Here the goal is a density of 4.13 g/cm³ for SiO2 (rutile), to within 0.01 g/cm³, by adjusting the strain along [110] under uniaxial stress. I did the calculations with PET-OMat-S+D3(BJ) in UPET. Runs are only possible at -1.2, 0, +1.2 and +2.4 %, so I'll stick to those.

My first run was at 0 %, which gives 4.21 g/cm³. So far the value is too high. We know that stretching a crystal usually lowers its density, so the next setting I tried was +2.4 %. It gave 4.13 g/cm³. That is within the tolerance, so I stopped there.